## The strain along [001] under uniaxial stress that gives Al3Ga5N8 (Cm) a chosen effective hole mass

At what strain along [001] under uniaxial stress does the effective hole mass of Al3Ga5N8 (Cm) come to 0.537 mₑ, within a tolerance of 0.004 mₑ? Calculations with PBEsol in VASP are used to find out. For this question the available runs cover -1.5, -0.75, 0, +0.75 and +1.5 % only.

A first calculation at +0.75 % returns 0.548 mₑ. Since the result is too high and one run cannot indicate the direction, -0.75 % is tried next, with the result 0.552 mₑ. Moving in that direction took the value further from the target, so the next run is made at +1.5 %, in the opposite direction, and gives 0.537 mₑ. This meets the target of 0.537 mₑ within the tolerance, and the search is complete.